Sought: a crystal among 8 crystals of space group P-4m2 with a density of 5.566 g/cm³, to within 0.200 g/cm³. Calculations use PBE in the unnamed code, one candidate after another.

Each candidate comes with a known mean atomic mass:

```
candidate	mean atomic mass (u)
Na5ZrO2	29.77
Sc2H3F3	18.74
Cd2SeO	79.95
Mg3CdTe4	86.97
ZnSnN2	53.03
Mg3CdSe4	62.65
Mg3CdS4	39.20
BaBCl3	50.90
```

Earlier results for crystals of space group P-4m2 link mean atomic mass and density: where the mean atomic mass is higher, the density is mostly higher. This rule guides the search.

Calculated first, Sc2H3F3 gives a density of 1.959 g/cm³. Too low, so the search moves to a higher mean atomic mass. Cd2SeO, at 79.95 u, gives 5.911 g/cm³. The result is too high. Next is Mg3CdSe4, whose mean atomic mass is lower at 62.65 u, and it gives 3.767 g/cm³. No untried candidate has a mean atomic mass between 62.65 u and 79.95 u, which is where the results so far and the search rule put the wanted crystal. The search therefore stops. Its closest result was 5.911 g/cm³, for Cd2SeO.